The aim is to find, among 15 point defects in crystals that contain selenium, a crystal whose change in volume per atom is -1.2 % to within 0.1 %. Candidates are calculated one after another using MACE-MPA-0+D3(BJ) in MACE 0.3.16.

The distance to the site's neighbours of each candidate is known from earlier calculations and is listed below.

| candidate | crystal structure | defect | mean distance to neighbours (Å) |
|---|---|---|---|
| Sb4Se3S3 | Pmc2_1 | Te-doped, cell of 40 atoms | 3.0961 |
| WMoSeS3 | P3m1 | 25% Nb | 2.5126 |
| TiSnSeS3 | P3m1 | Zr-doped, cell of 36 atoms | 2.6207 |
| Cd3TeSe2 | P3m1 | S-doped, cell of 54 atoms | 2.5996 |
| Mg2Al2Se5 | P-3m1 | In-doped, cell of 36 atoms | 2.6025 |
| Sb2As2Te3Se3 | R3m | I-doped, cell of 30 atoms | 3.1271 |
| W4Se3S5 | P3m1 | V-doped, cell of 36 atoms | 2.4162 |
| WMoSe4 | Pmma | P-doped, cell of 24 atoms | 2.4145 |
| Sb2TeSeS | P2/m | Al-doped, cell of 40 atoms | 2.7053 |
| LiIn2CuSe4 | I-4 | 25% Ti | 2.4423 |
| HfSe2 | CdI2 type | La-doped, cell of 27 atoms | 2.9159 |
| W3MoTe2Se6 | P3m1 | Sb-doped, cell of 48 atoms | 2.7469 |
| Bi2Se3 | R-3m | 4.76% As | 2.8032 |
| Bi2SeO2 | I4/mmm | 12.5% Te | 3.5683 |
| WMoTe2Se2 | P3m1 | Bi-doped, cell of 24 atoms | 2.8801 |

Among point defects in crystals that contain selenium, a larger distance to the site's neighbours has in earlier results mostly gone together with a larger change in volume per atom. The search makes use of this tendency.

The first candidate is V-doped W4Se3S5, with a change in volume per atom of -0.1 %. Since the value exceeds the target, the next candidate has a smaller distance to the site's neighbours. This is P-doped WMoSe4 (2.4145 Å), which yields -1.2 %. With this result inside the tolerance, the crystal is identified and the search stops.